# Searching crystals that contain gallium for a target maximum atomic spin moment

In this example we search 13 crystals that contain gallium for a maximum atomic spin moment of 3.0 μB, allowing 0.2 μB, and we calculate the maximum atomic spin moment of one candidate at a time with PBE+U in VASP.

Before starting, we list the volume per atom of each candidate, which is known from earlier calculations.

```
candidate    structure  volume per atom (Å³)
MnAl3GaO7         Cmme                  12.4
Ba2CrGaO5         Imma                  14.9
VGaAgO4           Imma                  12.1
Sr2VGaO5          Ima2                  14.0
GaInFe2O5         C2/c                  12.7
Eu2Ga5Ni12        R-3m                  13.9
Gd2MnGa8        P4/mmm                  19.1
CrGaNi2O5     P6_3/mmc                  11.1
SrGaFeO4          Pnma                  11.6
Gd2Ga8Fe        P4/mmm                  18.6
Gd3Ga2Au6        Im-3m                  21.9
Eu2ZnGa6Pb4     I4/mmm                  26.2
Gd4Ga2Pd4Si       C2/c                  20.7
```

For crystals that contain gallium, earlier results suggest that the volume per atom and the maximum atomic spin moment tend to rise together: a larger volume per atom mostly comes with a larger maximum atomic spin moment. This helps us choose among the candidates.

1. Our first choice is Eu2ZnGa6Pb4, for which we obtain 6.8 μB.
2. Since the result is too high, Gd2Ga8Fe comes next. Its volume per atom of 18.6 Å³ is smaller. The calculation gives 6.9 μB.
3. Contrary to the rule of thumb, Gd2Ga8Fe took us further from the target, which shows that the volume per atom does not decide everything. The search goes on. As the last result is too high, we pick CrGaNi2O5, whose volume per atom of 11.1 Å³ is smaller, and find 3.0 μB.

The result lies close enough to the target of 3.0 μB, and this crystal is therefore the one sought.